Finding the biaxial strain in its plane that gives NbCoTe2 (single layer) a target mean nearest-neighbour distance

I look for the biaxial strain in its plane that gives NbCoTe2 (single layer) a mean nearest-neighbour distance of 2.508 Å, within 0.002 Å. Method: PBEsol, run in the unnamed code. Runs are possible at -2, -1, 0, +1 and +2 % only.

First run, at 0 %: 2.520 Å. I need to correct a value that is too high. Given that stretching a crystal usually moves its atoms apart, the setting to try is -1 %. It yields 2.508 Å. That meets the target of 2.508 Å, and I end the search.